# Screening crystals of space group R3m by minimum optical phonon frequency

Goal: among 12 crystals of space group R3m, find one with a minimum optical phonon frequency of 62 cm⁻¹, within 3 cm⁻¹. Minimum optical phonon frequency is calculated one candidate at a time with r2SCAN in VASP. Earlier calculations supply volume per atom for all candidates, listed below.

```
candidate  volume per atom (Å³)
GaInAsP                  24.244
Mg2TeSe                  29.787
GePbTeS                  27.843
BiP                      26.129
MgHgSe2                  27.872
InBN2                    10.591
HgCdTe2                  35.408
Si6GeSn                  21.993
MgGaInO4                 11.651
MgCdSe2                  27.516
MgCdTe2                  34.468
GeSnSeS                  24.701
```

The choice follows a trend seen before in crystals of space group R3m. A larger volume per atom there mostly means a lower minimum optical phonon frequency.

Starting point Mg2TeSe, result 48 cm⁻¹. Result too low. Next candidate MgCdSe2, volume per atom 27.516 Å³, smaller than before. Result 45 cm⁻¹. Against expectation, MgCdSe2 lands further from the target. So volume per atom is not the only factor. Result too low. Next candidate GaInAsP, volume per atom 24.244 Å³, smaller than before. Result 63 cm⁻¹. The result is close enough to 62 cm⁻¹, so this crystal is the one. Search finished.